Finding the biaxial strain in the (0001) plane at which NbVN2 (P-6) reaches a set density

For NbVN2 (P-6) I look for the biaxial strain in the (0001) plane that brings the density to 7.21 g/cm³, give or take 0.04 g/cm³, using r2SCAN in the unnamed plane-wave code. I can only run the calculations at -3, -1.5, 0, +1.5 and +3 %.

Starting point: 0 %, giving 7.33 g/cm³.

The last result is too high, and stretching a crystal usually lowers its density. I therefore chose +1.5 % as the next setting. Result: 7.15 g/cm³.

Between 0 % and +1.5 % there is no further setting to try. Their results bracket 7.21 g/cm³, but neither falls within the tolerance. I note +1.5 % as the closest, with 7.15 g/cm³, and a linear estimate of about +1.0 % for where 7.21 g/cm³ would be reached.